The maximum zone-centre phonon frequency without LO shift across crystals of two elements and the search for a chosen value

Among 11 crystals of two elements, the search is for a crystal with a maximum zone-centre phonon frequency without LO shift of 89.54 cm⁻¹, within 20.00 cm⁻¹, and the candidates are taken one by one and calculated with SevenNet-0 using SevenNet. The mean atomic mass of each candidate is already known and is listed in the table below.

```
candidate    structure  mean atomic mass (u)
ZrRu         CsCl type                 96.15
BP         zinc blende                 20.89
FeCo3             C2/m                 58.16
NbMo         CsCl type                 94.43
InSb              R-3m                118.29
PdTe         NiAs type                117.01
CrPt3       Cu3Au type                159.31
MnFe6             C2/m                 55.72
CrN          rock salt                 33.00
Ta6O13            C2/m                 68.09
Co3Cu5            P2/m                 61.82
```

The choice of candidates is guided by earlier results for crystals of two elements, in which the maximum zone-centre phonon frequency without LO shift is mostly lower where the mean atomic mass is higher.

The search begins with InSb, whose maximum zone-centre phonon frequency without LO shift comes out as 48.99 cm⁻¹.

Because the value is below the target, PdTe is tried next, since its mean atomic mass of 117.01 u is lower. It returns 101.47 cm⁻¹.

This crystal thus meets the target of 89.54 cm⁻¹, which concludes the search.